### Pressure as a control on the density of Al5Cu (Pmmn)

Calculations with r2SCAN in VASP 6.6.1 are used to determine the pressure at which Al5Cu (Pmmn) has a density of 3.742 g/cm³, to within 0.008 g/cm³. No settings other than 0, 1.5, 3 and 4.5 GPa were considered in the runs.

Starting at 0 GPa, the result is 3.632 g/cm³. The current value is too low, and the physics offers a clear guide here: pressure raises the density. Following this, the search turns to 3 GPa, where the value is 3.742 g/cm³. That result is close enough to the target, so no further runs are needed. In total the search took two runs.